For ZrS2 (CdI2 type), the strain along [11-20] under uniaxial stress is sought at which the Poisson's ratio equals 0.2272, within 0.0005. Calculations with rev-vdW-DF2, carried out in Quantum ESPRESSO, provide the answer. Only the settings -2.4, -1.6, -0.8 and 0 % are accessible to calculation.

Starting at 0 %, one obtains 0.2176. The next run uses −1.6 % and gives 0.2236. It was chosen because the first run, at a setting at one end of the range, had given a value that was too low, which left only settings on one side.

A linear estimate from the last two results places the target near −2.56 %. The run is therefore made at −2.4 %, the closest setting available, and yields 0.2269. The deviation from the target is within the tolerance, and the search ends here.